Searching films with (100) faces that contain carbon for a chosen maximum atomic spin moment

The aim is to find, among 8 films with (100) faces that contain carbon, a crystal with a maximum atomic spin moment of 2.6 μB, allowing 0.1 μB. Calculations with PBE in VASP are done for one candidate after another. Earlier calculations give the density of states near the Fermi level of each candidate, as listed in the following table.

```json
[
  {"candidate": "Fe7Ru2C3(100)", "crystal structure": "–", "film": "8 Å, Ru at the surface", "DOS within 0.2 eV of the Fermi level (states/eV per atom)": 0.921},
  {"candidate": "Fe7Co2C3(100)", "crystal structure": "–", "film": "8 Å, Co at the surface", "DOS within 0.2 eV of the Fermi level (states/eV per atom)": 0.904},
  {"candidate": "Fe3C(100)", "crystal structure": "Pnma", "film": "10.0 Å", "DOS within 0.2 eV of the Fermi level (states/eV per atom)": 0.862},
  {"candidate": "SrCo2SeC(100)", "crystal structure": "I4mm", "film": "5.4 Å", "DOS within 0.2 eV of the Fermi level (states/eV per atom)": 0.627},
  {"candidate": "Fe7Os2C3(100)", "crystal structure": "–", "film": "8 Å, Os at the surface", "DOS within 0.2 eV of the Fermi level (states/eV per atom)": 0.968},
  {"candidate": "TiTa3NbC5(100)", "crystal structure": "–", "film": "9 Å, Ti at the surface", "DOS within 0.2 eV of the Fermi level (states/eV per atom)": 0.366},
  {"candidate": "CrTeC(100)", "crystal structure": "Pmn2_1", "film": "8.5 Å", "DOS within 0.2 eV of the Fermi level (states/eV per atom)": 0.380},
  {"candidate": "NbCr3C4(100)", "crystal structure": "C2/m", "film": "14.4 Å", "DOS within 0.2 eV of the Fermi level (states/eV per atom)": 0.686}
]
```

Earlier results for films with (100) faces that contain carbon show that those with a higher density of states near the Fermi level mostly have a larger maximum atomic spin moment. This trend guides the choice among the candidates. The search starts with Fe7Ru2C3(100), whose maximum atomic spin moment is found to be 2.8 μB. This is too high, so a crystal with a lower density of states near the Fermi level is chosen next: Fe3C(100), with a density of states near the Fermi level of 0.862 states/eV per atom. It gives 2.7 μB. The search thus ends with this crystal, which matches the target of 2.6 μB within the tolerance. In total it took two runs.